**Finding the biaxial strain in the (010) plane that gives CdSnO3 (C2/m) a target volume per atom**

Here we search for the biaxial strain in the (010) plane that brings the volume per atom of CdSnO3 (C2/m) to 14.153 Å³ within 0.030 Å³, using PBEsol in VASP. Only -1, 0, +1 and +2 % can be chosen as settings for a run.

We begin with 0 %, which gives 13.966 Å³.

The value so far is too low. Since stretching a crystal usually gives it more volume, the next run uses +1 %, which gives 14.156 Å³.

This matches the target of 14.153 Å³ within the tolerance, so the search stops after two runs.